The question was at which pressure the band gap of BaCaSeO (P4/mmm) reaches 1.485 eV, within 0.007 eV. I answered it with LDA calculations in FLEUR MaX-R8.1. For the geometries, I used structures relaxed with PBE. Keep in mind that the calculations can only be done at 0, 1.5, 3 and 4.5 GPa.

Starting at 1.5 GPa, the calculation gave 1.437 eV. Since the value was too low and a single run gives no direction, I tried 0 GPa next and got 1.480 eV. Since that falls inside the tolerance, no further runs were needed. In total it took two runs.